## Dependence of the band gap of Sr4P2O (I4/mmm) on biaxial strain in the (001) plane

Target: a band gap of 1.01 eV ± 0.01 eV for Sr4P2O (I4/mmm). Setting varied: biaxial strain in the (001) plane. Method: PBE in Quantum ESPRESSO 7.5. Runs are available only at 0, +1.5, +3 and +4.5 %.

A first calculation at 0 % yields 1.24 eV. A run at one limit of the range gave a value that is too high. The search can only move inward from there. Next comes +1.5 %, with a result of 1.16 eV. The last two results, joined by a straight line, point to about +4.3 %. We run the nearest available setting, +4.5 %, and obtain 1.01 eV. The result matches the target of 1.01 eV within the tolerance, so the search stops after three runs.